### Selecting one of the crystals of four elements by its elastic constant C33

Which of 11 crystals of four elements has an elastic constant C33 of 136.2 GPa, within 10.0 GPa? The elastic constant C33 is calculated for one candidate at a time with PBE in VASP 6.6.1. Earlier calculations give the mean nearest-neighbour distance for each candidate. They are listed below.

| candidate | mean nearest-neighbour distance (Å) |
|---|---|
| Ga5SbAs2P2 (R3m) | 2.45 |
| Al2In3As4P (R3m) | 2.52 |
| ZnCd2TeSe2 (P3m1) | 2.62 |
| BaZnPF (P4/nmm) | 2.58 |
| Ba2NbAlO6 (P4/mmm) | 2.15 |
| AlInHgO4 (R3m) | 2.02 |
| CsLaNF (R3m) | 2.68 |
| TaWMoN3 (R3) | 2.20 |
| Ca2ZrHfO6 (P4/mmm) | 2.22 |
| Ba2LaSbO6 (R-3) | 2.21 |
| CsBa2AsBr2 (P-6m2) | 3.45 |

Earlier results for crystals of four elements show that a larger mean nearest-neighbour distance mostly goes with a lower elastic constant C33. This guides the choice among the candidates.

First comes Ca2ZrHfO6, with an elastic constant C33 of 341.3 GPa. The result lies above the target. Next is ZnCd2TeSe2, with a larger mean nearest-neighbour distance of 2.62 Å. It gives 77.2 GPa. By a straight line through the last two results, the target lies near a mean nearest-neighbour distance of 2.53 Å. Al2In3As4P comes closest among the rest (2.52 Å) and gives 114.7 GPa. A straight line through the last two results puts the target at a mean nearest-neighbour distance of about 2.46 Å. Of the candidates left, Ga5SbAs2P2 is closest, at 2.45 Å. It gives 130.7 GPa. This is the crystal that was sought. The search ends.